## Finding the biaxial strain in the (001) plane that gives HfTi2WO8 (Pmm2) a chosen in-plane stress

To find the biaxial strain in the (001) plane at which HfTi2WO8 (Pmm2) has an in-plane stress of -2.8 GPa within 0.3 GPa, runs at several settings are calculated with PBEsol in the unnamed code. Calculations are available only at -1.5, -0.75, +0.75 and +1.5 %.

At +1.5 %, the first calculation gives 2.5 GPa. So far the value is too high. It is known that more stretching needs more tensile stress, and this points to +0.75 % as the next setting. The calculation there gives 1.3 GPa.

On a straight line through the last two runs, the target falls at roughly -1.81 %. The next run is therefore at -1.5 %, which gives -2.7 GPa. The target is reached within the tolerance, and the search finishes here.